## Locating the biaxial strain in the (110) plane at which Si (diamond) reaches a set strain normal to the plane

Question: at which biaxial strain in the (110) plane does the strain normal to the plane of Si (diamond) reach -1.417 %, within 0.300 %? We answer it with calculations using spline MEAM in LAMMPS 22 Jul 2025. The available settings are -3, -1.5, +1.5 and +3 %. There are no runs at any other setting.

At -3 %, the result is 1.878 %. The value so far is too high. Since a crystal that is stretched in a plane usually gets thinner across it, the next setting to try is +1.5 %, on the side that this points to. It gives -1.300 %. So +1.5 % is the answer, with -1.300 %. We needed two runs.